This protocol describes a search through 11 crystals of three elements for a basal-plane thermal expansion coefficient at 300 K of 9 ×10⁻⁶/K, within 1 ×10⁻⁶/K. The candidates are calculated one by one with VASP at the LDA level.

We begin from values obtained in earlier calculations. The bulk modulus of each candidate is shown below.

\begin{tabular}{lr}
\hline
candidate & bulk modulus (GPa) \\
\hline
Ba2NCl & 52 \\
NaInO2 & 110 \\
NaYS2 & 53 \\
Sr2NCl & 61 \\
ZnGeN2 & 231 \\
NaYSe2 & 46 \\
NaCoO2 & 170 \\
Ca2PI & 41 \\
CuScO2 & 162 \\
CdGeN2 & 204 \\
Ca2AsI & 38 \\
\hline
\end{tabular}

Among crystals of three elements, a higher bulk modulus mostly goes with a smaller basal-plane thermal expansion coefficient at 300 K, as earlier results show. We use this to choose which candidate to calculate.

Run 1: CuScO2, which gives 5 ×10⁻⁶/K. Too low. The next candidate should have a lower bulk modulus, so we take Sr2NCl, whose bulk modulus is 61 GPa. Result: 13 ×10⁻⁶/K. A straight line through the two latest points gives a bulk modulus of about 112 GPa. The nearest candidate left is NaInO2 (110 GPa), which gives 9 ×10⁻⁶/K. That meets the target of 9 ×10⁻⁶/K, so the search stops with this crystal.